The target is a surface energy of 0.388 J/m², within 0.060 J/m², among 8 films with (11-20) faces. Each candidate's surface energy is calculated in turn with MACE-MPA-0 in MACE 0.3.16. Below is the mean nearest-neighbour distance of each candidate, taken from earlier calculations.

```
candidate           crystal structure   film  mean nearest-neighbour distance (Å)
AlP(11-20)                   wurtzite  7.7 Å                                2.324
SnPb4Te2Se3(11-20)                R3m  8.9 Å                                2.920
ZnTe(11-20)                    P6_422  7.8 Å                                2.623
Ga2SbAs(11-20)                   P3m1  8.4 Å                                2.516
WP(11-20)                     WC type  4.8 Å                                2.458
Al4GaP5(11-20)                    R3m  3.9 Å                                2.312
AlBP2(11-20)                      R3m  3.5 Å                                1.978
NbSi2C3(11-20)                   P3m1  9.4 Å                                1.899
```

The choice of candidates rests on earlier results for films with (11-20) faces: those with a larger mean nearest-neighbour distance mostly have a lower surface energy. The search begins with AlBP2(11-20), whose surface energy is 0.461 J/m². The value is too high, so a larger mean nearest-neighbour distance is needed. AlP(11-20), at 2.324 Å, gives 0.767 J/m². Contrary to expectation from mean nearest-neighbour distance, the result for AlP(11-20) lies further from the target. The search continues with another candidate. Since the value is too high, the next choice is Ga2SbAs(11-20), whose mean nearest-neighbour distance is larger at 2.516 Å. The result is 0.384 J/m². That meets the target of 0.388 J/m², and the search stops after three runs.